Which biaxial strain in the (10-10) plane gives GaCuO2 (R-3m) a band gap of 2.289 eV, within 0.010 eV? This is determined with evGW0@PBEsol in VASP. Before these calculations, each structure was relaxed with HSE06. Runs are possible only at the following settings: -0.5, 0, +0.5 and +1 %.

Starting at +1 % gives 2.212 eV.

Because the first run, at the end of the range, already came out too low, the search moves to the remaining side and continues with +0.5 %: 2.288 eV. This is within the tolerance. The search is complete after two runs.